The aim is a minimum direct gap of 1.031 eV for W3MoSe8 (Pmm2), within 0.010 eV. The biaxial strain in the (010) plane required is searched for with optB88-vdW in CP2K 2026.2. The geometries were taken from an earlier relaxation with PBE+D3(BJ). No settings other than -2, -1, 0, +1 and +2 % were considered in the runs.

The first calculation, at -2 %, results in 0.960 eV.

Since the value at the extreme setting was already too low, the search is limited to the settings on one side. -1 % is tried next and gives 1.026 eV.

This is within the tolerance, and the search is ended.